For GaAlN2 (P3m1), we look for the strain along [1-100] under uniaxial stress that gives a band gap of 3.92 eV (within 0.01 eV). Calculations with mBJ in VASP 6.6.1 will tell us. The crystal structures were relaxed beforehand, with PBEsol. Keep in mind that we cannot pick any setting we like. Runs exist for 0, +0.5, +1 and +1.5 % and nothing else.

Our starting point is 0 %. There the value is 3.98 eV.

We started at the extreme setting. The value was too high. So we can only move in one direction, and +1 % comes next. It gives 3.92 eV.

This is close enough to the target of 3.92 eV. We stop here.